## Matching a wanted band gap within crystals of space group Imm2: a computational search

Among 16 crystals of space group Imm2, we look for a band gap of 3.913 eV, allowing 0.100 eV. Candidates are calculated one after another with HSE06@PBE in GPAW. Structural relaxation was done separately, with r2SCAN.

The table below gives the known mean atomic mass of every candidate.

\begin{tabular}{lr}
\hline
candidate & mean atomic mass (u) \\
\hline
AlGa2Sb2As & 80.8 \\
Si3Ge3N8 & 29.6 \\
Zn2SiH2O5 & 24.1 \\
YAlInN3 & 45.5 \\
Al5AsP4 & 33.4 \\
Zr2Pb4Sb2O13 & 69.7 \\
Cd2SiH2O5 & 33.5 \\
SiGe2SnO8 & 35.0 \\
Al2GaAs2P & 50.8 \\
CsRbSnI5F & 110.1 \\
GaB2N3 & 22.2 \\
Zn5SeS4 & 53.4 \\
GaIn2P3 & 65.4 \\
SiGe3 & 61.5 \\
MgAl2Ga2CdO8 & 32.7 \\
CsRbPdBr5F & 82.6 \\
\hline
\end{tabular}

For crystals of space group Imm2, earlier results suggest that the band gap is mostly smaller where the mean atomic mass is higher, and the search follows this trend.

SiGe2SnO8 comes first, and its band gap is 3.732 eV.

The value is too low, and MgAl2Ga2CdO8, having a lower mean atomic mass of 32.7 u, is therefore examined. It gives 4.475 eV.

The result is above the target. Next is Cd2SiH2O5, with a higher mean atomic mass of 33.5 u, giving 3.914 eV.

That matches the target of 3.913 eV, so this is the crystal sought.